Goal: a lattice parameter c of 14.613 Å (tolerance 0.005 Å) for AlGaBN3 (P3m1), by adjusting the pressure. Method: PBE in VASP 6.6.1. My runs are restricted to a fixed set of settings, namely 0, 1.5, 3, 4.5 and 6 GPa.

The first run, at 0 GPa, gave 14.667 Å. At this point the result is too high. I know that pressure usually shortens the lattice parameters, so the next setting to try is 1.5 GPa. It gave 14.640 Å. A straight line through the last two runs reaches the target at about 3.0 GPa. The nearest available setting is 3 GPa, which gave 14.615 Å. The result lies within the tolerance of the target, so no further runs are needed.